This search asks which of 16 crystals that contain sulfur reaches a shear modulus of 40.93 GPa, within 1.00 GPa. We use PET-MAD-S 1.6 in UPET 0.3.1 and calculate one candidate at a time. We begin with what earlier calculations tell us: the volume per atom of every candidate, shown in the table below.

```json
[
  {"candidate": "Mg4CdS5", "structure": "R3m", "volume per atom (Å³)": 23.232},
  {"candidate": "Sr3Sc2S6", "structure": "I4/mmm", "volume per atom (Å³)": 25.672},
  {"candidate": "AlInS3", "structure": "R32", "volume per atom (Å³)": 19.684},
  {"candidate": "WMoS3O", "structure": "Amm2", "volume per atom (Å³)": 16.209},
  {"candidate": "Cu2HgSiSe2S2", "structure": "Fmm2", "volume per atom (Å³)": 20.869},
  {"candidate": "Pb5Te2Se2S", "structure": "R3m", "volume per atom (Å³)": 31.161},
  {"candidate": "Cu4BiAs2PS4", "structure": "Pm", "volume per atom (Å³)": 19.978},
  {"candidate": "K3SI", "structure": "R3", "volume per atom (Å³)": 43.119},
  {"candidate": "Be2InCuS4", "structure": "I-42m", "volume per atom (Å³)": 17.538},
  {"candidate": "Hf4SeS7", "structure": "R3m", "volume per atom (Å³)": 23.466},
  {"candidate": "Cs2Pt3S4", "structure": "Fmmm", "volume per atom (Å³)": 27.561},
  {"candidate": "ScAgS2", "structure": "I-42d", "volume per atom (Å³)": 24.194},
  {"candidate": "Sn2SeS3", "structure": "R-3m", "volume per atom (Å³)": 24.414},
  {"candidate": "Zn5TeS4", "structure": "R3m", "volume per atom (Å³)": 21.249},
  {"candidate": "Zn8Te3Se2S3", "structure": "Pm", "volume per atom (Å³)": 23.551},
  {"candidate": "ScInAg2S4", "structure": "I-4", "volume per atom (Å³)": 24.397}
]
```

Earlier results for crystals that contain sulfur show that those with a larger volume per atom mostly have a lower shear modulus. We used this to guide our choice of candidates. We start with Cs2Pt3S4. Its shear modulus is 10.95 GPa. That is too low. The next candidate should have a smaller volume per atom, so we choose WMoS3O, with 16.209 Å³, and obtain 78.51 GPa. Drawing a straight line through the last two results, we expect the target near a volume per atom of 22.524 Å³. The closest remaining candidate is Mg4CdS5 (23.232 Å³), which yields 19.22 GPa. The last two results define a straight line, which meets the target at a volume per atom of about 20.660 Å³. Of the remaining candidates, Cu2HgSiSe2S2 with 20.869 Å³ is nearest to this, and it gives 26.05 GPa. The result is below the target. Following the rule of thumb, we turn to a smaller volume per atom and try Be2InCuS4 (17.538 Å³), which gives 40.35 GPa. This is the crystal we were looking for, so the search ends here after five runs.